The task is to find the share of Se replaced by S at which the formation energy of In2TeSe (single layer) reaches −0.5591 eV/atom, within 0.0006 eV/atom. We answer this with r2SCAN calculations in GPAW 26.7.0. The available settings are 0, 33.3, 66.7 and 100 %. Calculations at any other setting cannot be requested.

At 33.3 %, the first calculation gives −0.5605 eV/atom.

Since the result is too low and a single point says nothing about the direction, we add a run at 100 %, which gives −0.5702 eV/atom.

The direction was wrong, so we go to the other side, to 0 %, and obtain −0.5587 eV/atom.

That is close enough to −0.5591 eV/atom to fall within the tolerance, and the search stops after three runs.